At which biaxial strain in the (0001) plane does the minimum direct gap of Ga8Se7S (P3m1) reach 1.3 eV, within 0.1 eV? Calculations with PBEsol+D3(BJ) in GPAW are used to find out. The geometries come from an earlier relaxation with PBE+D3(BJ). The available settings are limited to -3.6, -2.4, -1.2 and 0 %.

We start at -1.2 %, which gives 1.0 eV. The value is too low so far. One run is not enough to tell which direction helps, so we try -3.6 % next, which gives 1.6 eV. Using a straight line through the two latest runs, the estimate is about -2.4 %. The nearest setting available is -2.4 %. Result: 1.3 eV. With 1.3 eV at -2.4 %, the target of 1.3 eV is met, after three runs.